Our aim was to tune the strain along [010] under uniaxial stress until the volume per atom of In2Cu2Se3S (C2) came within 0.005 Å³ of 23.446 Å³. All runs were done in SevenNet with SevenNet-l3i5+D3(BJ). The calculations could be done at -0.8, 0, +0.8 and +1.6 % only.

The first run, at +0.8 %, gives 23.516 Å³. Since stretching a crystal usually gives it more volume and our value was too high, it made sense to try 0 % next. That run gave 23.485 Å³. Drawing a straight line through the last two results puts the target near -1.01 %, so we ran the closest available setting, -0.8 %, and got 23.449 Å³. This is close enough to 23.446 Å³, and we are done after three runs.